We search 9 crystals that contain tin for a band gap of 3.5 eV within 0.1 eV, running PBEsol in GPAW 26.7.0 on one candidate after another. A prior LDA relaxation fixes the structures used here.

The table below lists the known mean atomic mass of each candidate.

| candidate | structure | mean atomic mass (u) |
|---|---|---|
| WSnO5 | I4mm | 54.6 |
| TiSnPb2O6 | I4/m | 67.7 |
| Si3SnO8 | C2/m | 27.6 |
| Al2PdSn2 | P-3m1 | 79.6 |
| GaInCd3SnO8 | Cm | 54.9 |
| Hf3SnO8 | Pmm2 | 65.2 |
| Si2SnO6 | C2 | 30.1 |
| CoNiSiSn | P4mm | 66.1 |
| ZrSnPb2S2O4 | I4/m | 75.2 |

Earlier results show a trend within crystals that contain tin. A higher mean atomic mass mostly comes with a smaller band gap, which points to the next candidate.

The search begins with Hf3SnO8. Its band gap comes out at 2.8 eV.

To raise the value, we pick a crystal with a lower mean atomic mass, GaInCd3SnO8 at 54.9 u. It gives 0.3 eV.

The value for GaInCd3SnO8 goes the wrong way despite its mean atomic mass. The rule of thumb has limits, and the search carries on. To raise the value, we pick a crystal with a lower mean atomic mass, Si3SnO8 at 27.6 u. It gives 3.6 eV.

This crystal meets the target of 3.5 eV, so the search ends after three runs.